## Adjusting biaxial strain in the (001) plane to reach a set minimum direct gap for NbInO4 (Cmmm)

The biaxial strain in the (001) plane is sought at which NbInO4 (Cmmm) has a minimum direct gap of 1.96 eV (tolerance 0.01 eV). Runs are done with PBEsol in VASP 6.6.1. No settings other than -1, 0, +1 and +2 % can be run.

At -1 %, the first calculation yields 2.09 eV. Setting +1 % was chosen next. The first run, at the end of the available range, had given a value above the target, which leaves only settings on one side. The run with +1 % gives 1.96 eV. That meets the target of 1.96 eV within the set tolerance, so no further runs are needed.